Screening crystals of space group Pmm2 by mean nearest-neighbour distance

One at a time, candidates from 13 crystals of space group Pmm2 are calculated with MACE-MPA-0+D3(BJ) in MACE until one shows a mean nearest-neighbour distance of 2.65 Å, within 0.02 Å. The candidates and their known mean atomic masses are as follows.

```
candidate,mean atomic mass (u)
Ga5InAs6,76.1
MgCdI2Br2,91.7
ZrHfTi2Se8,83.1
In4As3P,89.4
BaSrZrTiO6,46.0
ZrHfPb2O6,78.0
Sr2HfTiO6,49.8
AlIn3As2P2,72.9
TiZnCl2O2,36.0
TiCdCl2O2,43.9
Sr2ZrSnO6,48.1
TiHgCl2O2,58.6
SrSn2PbO6,62.8
```

Earlier results for crystals of space group Pmm2 show that those with a higher mean atomic mass mostly have a larger mean nearest-neighbour distance. This relation guides the choice among the candidates.

1. First, ZrHfTi2Se8 is calculated. Its mean nearest-neighbour distance comes out as 2.54 Å.
2. To raise the value, a crystal with a higher mean atomic mass is needed. MgCdI2Br2, with 91.7 u, gives 2.65 Å.

The result agrees with 2.65 Å within the tolerance, which identifies this crystal as the one sought.